Objective: identify which of 10 films that contain tungsten has a surface energy of 2.2 J/m², within 0.1 J/m². The surface energy is calculated with r2SCAN in VASP, one candidate at a time. For each candidate, mean nearest-neighbour distance is already available from earlier calculations:

| candidate | crystal structure | film | mean nearest-neighbour distance (Å) |
|---|---|---|---|
| HfWO4(010) | Cmmm | 6.9 Å | 1.96 |
| WAs(110) | I4_1md | 7.1 Å | 2.50 |
| W6C5(110) | C2/m | 13.1 Å | 2.07 |
| Ta2W2Mo3(110) | C2/m | 8.7 Å | 2.64 |
| Ti2WMoC4(010) | C2/m | 4.6 Å | 2.09 |
| HfWC(11-20) | P3m1 | 7.7 Å | 2.11 |
| TaWMo(100) | Fmm2 | 6.4 Å | 2.59 |
| BaWO4(110) | I4_1/amd | 11.3 Å | 1.93 |
| W3MoSi8(010) | Cmmm | 7.8 Å | 2.52 |
| NiW(110) | P4/mmm | 5.6 Å | 2.56 |

The choice of candidate follows a trend seen in earlier results for films that contain tungsten. There, a larger mean nearest-neighbour distance mostly comes with a higher surface energy.

1. The search starts with HfWC(11-20), which gives 3.2 J/m².
2. To bring the value down, a crystal with a smaller mean nearest-neighbour distance is taken: BaWO4(110), at 1.93 Å. Its result is 0.4 J/m².
3. A straight line through the last two results places the target at a mean nearest-neighbour distance of about 2.05 Å. Of the remaining candidates, W6C5(110) is nearest, at 2.07 Å, and gives 2.2 J/m².

This crystal satisfies the requirement, so no further candidates are checked. Total: three runs.